The share of Sb replaced by P is adjusted until the mean nearest-neighbour distance of Al4SbAs3 (Pmm2) lies within 0.004 Å of 2.462 Å. Each run uses PET-MAD-S 1.6 as implemented in UPET. The search is restricted to 0, 33.3, 66.7 and 100 %, since runs are possible at these settings alone.

At 66.7 %, the result is 2.438 Å. The value falls short of the target. A second setting, 33.3 %, is tried to see how the result responds. It gives 2.460 Å. With this result, the target of 2.462 Å is met within the tolerance. The search is complete.